Search over biaxial strain in the (11-20) plane for a chosen volume per atom of MgZn3O4 (P3m1)

At which biaxial strain in the (11-20) plane does the volume per atom of MgZn3O4 (P3m1) come to 11.630 Å³, within 0.010 Å³? Calculations with rigid-ion Morse in LAMMPS 22 Jul 2025 answer this. Results are available for -3.6, -2.4, -1.2 and 0 %, and nowhere in between.

At 0 %, the starting run gives 11.735 Å³.

The value so far is too high. Since stretching a crystal usually gives it more volume, the next run uses -1.2 %, which gives 11.632 Å³. Since this lies within the tolerance of the target, no further runs are needed.